Searching among crystals of four elements for a chosen effective electron mass

Here we search 11 crystals of four elements for an effective electron mass of 0.65 mₑ, allowing 0.02 mₑ. The calculations use LDA in VASP 6.6.1 and treat one candidate at a time. The following table gives the band gap for each candidate, as obtained in earlier calculations.

| candidate | structure | band gap (eV) |
|---|---|---|
| NaNbBi2O6 | P4mm | 1.0 |
| Mg4ZnCdO6 | P2/m | 2.6 |
| Mg3Zn2CdSe6 | P3m1 | 1.2 |
| Ga4TeSe2S | R3m | 0.6 |
| RbKH4N2 | Pm | 2.1 |
| CdHgC2N4 | R-3m | 1.3 |
| CsHgSbS3 | Cmc2_1 | 1.2 |
| Li2TaNbO6 | R-3 | 2.9 |
| Zn6Te3Se2S | P31m | 0.4 |
| AlGa2In2As5 | Cm | 0.3 |
| MgZrTlIr | F-43m | 0.7 |

The choice is guided by what earlier results show for crystals of four elements. Within this group, a larger band gap mostly comes with a larger effective electron mass.

The first candidate is NaNbBi2O6, and its effective electron mass comes out as 0.39 mₑ.

The result is below the target. We therefore choose a candidate with a larger band gap, namely CdHgC2N4 at 1.3 eV, and obtain 0.64 mₑ.

This is close enough to the target, so we have found the crystal in question.